**Selecting from films that contain carbon by electron affinity**

Sought here is a crystal among 8 films that contain carbon with an electron affinity of 1.3 eV, within 0.1 eV. Values come from SCAN in VASP, one candidate at a time. Structures used here were relaxed beforehand with PBE.

Known values of the band gap, from earlier calculations, for each candidate:

```
candidate        crystal structure                    film  band gap (eV)
SiC(11-20)                   P-6m2                  10.8 Å           0.81
PbCO3(010)                    Pnma                   7.9 Å           3.91
Si5Ge2C(100)                   I-4                   5.3 Å           0.73
SiGe2C3(010)                    Cm                   6.4 Å           0.37
CsCSN(100)                       –   8 Å, S at the surface           4.64
MgC2(001)                   I4/mmm                  14.1 Å           2.61
Cs2TeC2SN2(100)                  –  8 Å, Te at the surface           4.09
SiC2(11-20)                   P3m1                   8.8 Å           0.16
```

For films that contain carbon, a larger band gap has mostly gone with a smaller electron affinity in earlier results. The choice is guided by that.

Starting with CsCSN(100) gives 1.0 eV.

Too low. Turning to a smaller band gap, the next candidate is PbCO3(010) (3.91 eV), which gives 3.2 eV.

Drawing a straight line through the last two points suggests a band gap of roughly 4.54 eV, so Cs2TeC2SN2(100) (4.09 eV) is next. It gives 1.3 eV.

This is the crystal that was looked for. It meets 1.3 eV, and the search needed three runs.